Here the question is which of 12 crystals of space group I4/m has an electronic permittivity of 3.968, within 0.300. To answer it, I calculate the electronic permittivity with r2SCAN in the unnamed code, one crystal at a time.

From earlier calculations I already know the band gap of each candidate:

```
candidate  band gap (eV)
Sc4InN5            1.319
Ba4CaO5            2.572
In2TeS4            1.862
Ca2ZnWO6           3.397
Sr2ZnWO6           3.414
Sr4CaO5            3.869
Ga2Te5             1.301
Al2TeSe4           1.714
Tl2TeS4            1.158
Al2Te5             1.501
Sr2MgWO6           3.453
Sr2ZrTiO6          3.109
```

For crystals of space group I4/m, earlier results suggest that the electronic permittivity is mostly lower where the band gap is larger. I let this guide the search.

I start with Sr4CaO5, whose electronic permittivity comes out as 3.523. The value falls short of the target, so I move to Sr2MgWO6, whose band gap of 3.453 eV is smaller. The calculation gives 4.050. This is the crystal I was looking for, so the search ends here.